I need the thickness of a film with (001) faces at which LiGaO2 (I4_1/amd) has a band gap of 1.392 eV, with a tolerance of 0.030 eV. To find it I ran PBEsol calculations in SIESTA at several settings. Only the following settings can be run: 4.3, 6.4, 8.5 and 10.7 Å.

My first setting was 4.3 Å, which gives 0.688 eV. I began at one end of the available settings. The value was too low, so the only settings left to try were on one side, and I continued with 8.5 Å. It gave 1.283 eV.

Since the change went the right way but fell short, the next setting is 10.7 Å, further along. Result: 1.380 eV. The result is within tolerance of the target, so no further runs are needed. Total: three runs.